**A prescribed mean nearest-neighbour distance for Rb2HfCdSe4 (P-6m2) and the biaxial strain in the (0001) plane required to reach it**

Calculations with rev-vdW-DF2, performed with CP2K, are used to establish at which biaxial strain in the (0001) plane the mean nearest-neighbour distance of Rb2HfCdSe4 (P-6m2) comes to 2.7696 Å within 0.0010 Å. The settings open to calculation are restricted to -0.75, 0, +0.75 and +1.5 %.

The search is begun at 0 %, where 2.7769 Å is obtained. The value obtained so far is too high. Since stretching a crystal usually moves its atoms apart, the next run is made at −0.75 %, which gives 2.7691 Å. With this result the target of 2.7696 Å is reached within the tolerance, and the search is ended.